For GaAlN2 (P-4m2), the pressure was sought at which the mean nearest-neighbour distance equalled 1.895 Å to within 0.002 Å. All runs used r2SCAN in VASP. The available runs covered 0, 4, 8, 12 and 16 GPa, and nothing in between or beyond.

The first run, at 0 GPa, gave 1.906 Å.

Because pressure usually brings the atoms closer together, and because the value so far was too high, the search continued with 4 GPa. This run gave 1.894 Å. This was within the tolerance, and the search ended after two runs.